I wanted to know at which pressure the density of YSc3InN5 (Imm2) would come to 5.87 g/cm³, within 0.02 g/cm³. This was worked out with r2SCAN calculations in VASP. Calculations could be done only for the settings 0, 5, 10 and 15 GPa, and no values between or beyond these were available.

The search began at 0 GPa, with a result of 5.48 g/cm³. At this point the value was too low. From physics, pressure raises the density. Following this, 5 GPa was run next and gave 5.62 g/cm³. A linear estimate from the last two runs put the target at about 13.9 GPa. The closest setting available was 15 GPa, and the run there gave 5.86 g/cm³. This result was close enough to the target of 5.87 g/cm³, and the search was stopped after three runs.